The task: among 12 crystals of space group R3m that contain oxygen, find one with a density of 7.30 g/cm³, within 0.10 g/cm³. Each candidate is calculated in turn with MACE-MPA-0 in MACE 0.3.16.

Each candidate comes with a known mean atomic mass:

| candidate | mean atomic mass (u) |
|---|---|
| CsRbCl2O6 | 38.53 |
| AlSbO3 | 39.35 |
| MgHfO3 | 50.16 |
| Mg5Zn3O8 | 27.85 |
| CdCuO2 | 51.99 |
| ZrHfCO | 74.43 |
| LuAlFeO4 | 45.97 |
| In2CO | 64.41 |
| ZrRuSnPbO6 | 61.42 |
| MgAlIn3CdO8 | 45.44 |
| BaZrHfSnO6 | 62.17 |
| RbLiTa2O6 | 55.03 |

We can use a trend here. Earlier results for crystals of space group R3m that contain oxygen show that the density is mostly higher where the mean atomic mass is higher. This points to the next candidate.

1. The first candidate is ZrHfCO. Its density comes out at 9.92 g/cm³.
2. Too high. We move to a lower mean atomic mass and pick CdCuO2 (51.99 u). The result is 6.06 g/cm³.
3. Next comes a linear estimate: a mean atomic mass of about 59.20 u. That points to ZrRuSnPbO6, whose mean atomic mass is 61.42 u. It gives 7.27 g/cm³.

This is within the tolerance. It is the crystal we were looking for.